The task was to find the thickness of a film with (001) faces at which the mean nearest-neighbour distance of TiNiSi (Pnma) reached 2.3897 Å, within 0.0010 Å. This was answered with calculations using MACE-MPA-0 in MACE. Runs could be carried out only at 3.5, 7, 10.5 and 14.1 Å.

We started at 7 Å, which gave 2.3725 Å. This came out too low, but one run alone did not show the direction, so a second run followed at 3.5 Å, giving 2.3723 Å. The last step went the wrong way, so the next run was made on the other side, at 10.5 Å. It gave 2.3893 Å. This was close enough to the target, and we stopped the search at that point.